The aim of this search is to find the isotropic strain at which the band gap of TlCl (CsCl type) reaches 1.92 eV, within 0.01 eV. Each run is a PBEsol calculation in the unnamed code. No run can be made at settings other than -2, -1.5, -1, 0, +0.5, +1, +1.5, +2, +2.5 and +3 %.

Starting at 0 %, the calculation returns 1.79 eV. That is lower than needed. To find out which way to go, a second run is made at +2 %, with the result 1.95 eV. The last two results define a straight line that reaches the target at about +1.62 %. Since the closest setting available is +1.5 %, the next run uses it and gives 1.92 eV. This value matches 1.92 eV within the tolerance, which ends the search.